Which of 10 germanium-doped crystals has a maximum gap near the Fermi level of 2.54 eV, within 0.08 eV? The maximum gap near the Fermi level is calculated for one candidate at a time with PBE in VASP 6.6.1.

The table below lists the distance to the site's neighbours for each candidate. These values come from earlier calculations.

```
candidate  crystal structure                      defect  mean distance to neighbours (Å)
Cu3BiS3           P2_12_12_1  Ge-doped, cell of 28 atoms                           2.4483
GaAlN2                    Cm  Ge-doped, cell of 36 atoms                           1.9504
Al3SbAs2                Imm2  Ge-doped, cell of 30 atoms                           2.6341
Y2CBrN3                 Cmmm  Ge-doped, cell of 28 atoms                           2.7448
SiO2                  P3_221  Ge-doped, cell of 27 atoms                           1.7471
Sc3Al2N5                R-3m  Ge-doped, cell of 40 atoms                           2.1032
Si5SnC6                 P31m  Ge-doped, cell of 36 atoms                           2.0026
MgAlGaO4                 R3m  Ge-doped, cell of 28 atoms                           2.1860
Ga5AsP4                  I-4  Ge-doped, cell of 40 atoms                           2.4373
ScInN2                 P-3m1  Ge-doped, cell of 36 atoms                           2.1307
```

The choice is guided by earlier results for germanium-doped crystals. In these, the crystals with a larger distance to the site's neighbours mostly have a smaller maximum gap near the Fermi level. The first candidate is Ge-doped Cu3BiS3. Its maximum gap near the Fermi level comes out as 0.74 eV. Too low. Following the rule of thumb, we pick Ge-doped Si5SnC6, with a smaller distance to the site's neighbours of 2.0026 Å. The result is 2.48 eV. Ge-doped Si5SnC6 meets the target with 2.48 eV. The search took two runs.